This search looks for the biaxial strain in the (001) plane that gives NbVO5 (Pm) a band gap of 1.06 eV ± 0.01 eV. The runs are made with PBEsol in Quantum ESPRESSO. The available settings are limited to -0.8, 0, +0.8 and +1.6 %.

At +1.6 %, the first calculation gives 0.83 eV. The first run used a setting at one end of the range. Its value was too low. Only settings on one side remain. The next run uses 0 %. It gives 0.95 eV. A linear estimate from the last two runs puts the target at about -1.47 %. The closest setting on offer is -0.8 %. It gives 1.06 eV. This lies within the tolerance. The search ends after three runs.